## Screening crystals of three elements for a specified mean nearest-neighbour distance

The aim here is to identify, among 13 crystals of three elements, a crystal whose mean nearest-neighbour distance equals 2.5059 Å within 0.0400 Å. Candidates are calculated one after another with PBEsol in Quantum ESPRESSO. Known values of the mean atomic mass for all candidates are collected in the table below.

| candidate | mean atomic mass (u) |
|---|---|
| B3SbN4 (P-43m) | 26.3 |
| YTaO4 (C2/c) | 55.6 |
| MgCd2Te3 (P3m1) | 105.3 |
| ZnCdSe2 (Cm) | 83.9 |
| LaAlSe3 (P6_3/mmc) | 80.6 |
| HfSn2O6 (P-3m1) | 56.9 |
| Rb2SnCl6 (Fm-3m) | 55.8 |
| InAlN2 (Pmc2_1) | 42.5 |
| Ti3Co2Cu (P4/mmm) | 54.2 |
| MgNi3C (Pm-3m) | 42.5 |
| Mg6Te5Se (P-3m1) | 71.9 |
| KMgSb (P4/nmm) | 61.7 |
| HfTiC2 (I4_1/amd) | 62.6 |

Previous results for crystals of three elements indicate that the mean nearest-neighbour distance is mostly larger where the mean atomic mass is higher. This relation informs the selection.

The search begins with MgCd2Te3, whose mean nearest-neighbour distance is calculated to be 2.8006 Å.

To lower the result, the search moves to a lower mean atomic mass, selecting ZnCdSe2 (83.9 u). The value obtained is 2.4907 Å.

This crystal is therefore the one sought, and the search ends.